Selecting one of the crystals of space group Pm-3m that contain carbon by its bulk modulus

Among 13 crystals of space group Pm-3m that contain carbon, I looked for one with a bulk modulus of 159 GPa within 8 GPa, calculating the bulk modulus with PBEsol in Quantum ESPRESSO 7.5 for one candidate at a time.

The following table gives the previously calculated formation energy for each candidate.

```
candidate  formation energy (eV/atom)
Hf4CN3                          -1.76
Ti3AlC                          -0.65
La3InC                          -0.32
HfNb3CN3                        -1.26
TiNb3C4                         -0.73
HfNb3C4                         -0.73
ZrNb3C4                         -0.71
Zr3TaC4                         -0.89
Ta3AlC                          -0.14
MgNi3C                          -0.16
Hf3TiC4                         -0.95
Sc3PbC                          -0.76
Sc4C3N                          -0.65
```

I chose candidates using a trend seen in earlier results for crystals of space group Pm-3m that contain carbon: those with a higher formation energy mostly have a lower bulk modulus.

1. My first calculation was for HfNb3CN3, giving 320 GPa.
2. The result lies above the target, which calls for a higher formation energy. I took Ti3AlC, at -0.65 eV/atom, and its calculation gave 163 GPa.

The crystal thus meets the criterion, and the search was complete after two runs.